Crystals of space group Cmmm screened for a given degree of spin polarisation near the Fermi level

Calculations with r2SCAN in VASP 6.6.1 were made, one candidate at a time, to find which of 12 crystals of space group Cmmm had a degree of spin polarisation near the Fermi level of 67 % within 2 %. The crystal structures had been relaxed with PBEsol beforehand. The mean atomic mass of each candidate was already known and is listed below.

```
candidate   mean atomic mass (u)
LaGdRu4Si4                    81
CoPb3S4                      101
NbVSe4                        77
Ag3Ru                        106
MnCo2Pt5                     144
CoCu                          61
MnNi7                         58
MnCo2Pd5                      88
VSeO                          49
MnCo2Ni5                      58
CoRu7                         96
FeIr2Sn3                     133
```

The choice was guided by earlier results for crystals of space group Cmmm, in which a higher mean atomic mass mostly went with a lower degree of spin polarisation near the Fermi level. Ag3Ru came first and gave a degree of spin polarisation near the Fermi level of 37 %. Since the value fell short of the target, NbVSe4, with its lower mean atomic mass of 77 u, was taken next, giving 55 %. The result was too low. Next came CoCu, with a lower mean atomic mass of 61 u, which gave 57 %. Being too low, the result pointed to a lower mean atomic mass. MnNi7 (58 u) was calculated next and gave 66 %. That result was within the tolerance, and the search among the crystals ended with this one.